## The pressure at which HgH3CSO3 (C2/c) has the wanted maximum zone-centre phonon frequency without LO shift

Goal: find the pressure at which HgH3CSO3 (C2/c) has a maximum zone-centre phonon frequency without LO shift of 3187.3 cm⁻¹ (±2.0 cm⁻¹). All runs used r2SCAN+D3(BJ) in the unnamed plane-wave code. Runs are only available at 0, 1.5, 3, 4.5 and 6 GPa.

First run at 3 GPa, result 3197.8 cm⁻¹. Too high. With one point the direction is unclear, so a second run at 4.5 GPa gives 3203.5 cm⁻¹. A linear estimate from the last two runs points to about 0.2 GPa, so I ran the nearest setting, 0 GPa: 3178.1 cm⁻¹. A straight line through the last two runs reaches the target at about 1.6 GPa. The nearest available setting is 1.5 GPa, which gives 3188.2 cm⁻¹. That is close enough, so the search stops after four runs.